The goal is a density of 6.505 g/cm³ for Y2AlIn2N5 (R-3m), with a tolerance of 0.010 g/cm³. We vary the biaxial strain in the (0001) plane and calculate each case with PET-OMAD-S in UPET 0.3.1. The choice is restricted. Runs are possible at 0, +1, +2 and +3 %, and not at values in between.

The search begins at 0 %, and this run gives 6.770 g/cm³. Here the result is too high. Since stretching a crystal usually lowers its density, we can tell where to look rather than guess. The next run uses +1 %, and it yields 6.677 g/cm³. From the last two points, a straight line predicts the target at roughly +2.8 %. At +3 %, the nearest available setting, we get 6.505 g/cm³. We are now within the tolerance, and the search is complete.